We look for a crystal with a formation energy of -0.413 eV/atom, give or take 0.100 eV/atom, among 12 crystals that contain scandium. The formation energy is computed for one candidate after another, with revTPSS in VASP 6.6.1.

Below is the mean nearest-neighbour distance of each candidate, as found in earlier calculations.

| candidate | structure | mean nearest-neighbour distance (Å) |
|---|---|---|
| ScInN2 | P3m1 | 2.1312 |
| LiScTeS | Pmm2 | 2.5188 |
| ScGa2 | P6/mmm | 2.6232 |
| Sr2ScNbO6 | I4/m | 2.1430 |
| Sc3In4BN8 | P3m1 | 2.0296 |
| Sc2CdS4 | spinel | 2.5471 |
| YSc3In4N8 | P3m1 | 2.1501 |
| ScAlAg2 | Heusler | 2.8256 |
| LaScAl2O6 | I-42m | 1.9815 |
| ScN | P6_3/mmc | 2.1556 |
| ScCdAg2 | Heusler | 2.8849 |
| ScAlN2 | P3m1 | 1.9462 |

Earlier results for crystals that contain scandium show that those with a larger mean nearest-neighbour distance mostly have a higher formation energy, which helps choose where to look next.

1. We start with LaScAl2O6, which gives a formation energy of -3.272 eV/atom.
2. That is too low, so a crystal with a larger mean nearest-neighbour distance is next: ScAlAg2, whose mean nearest-neighbour distance is 2.8256 Å. It gives -0.335 eV/atom.

The calculation for ScAlAg2 gives -0.335 eV/atom and meets the target. The search took two runs.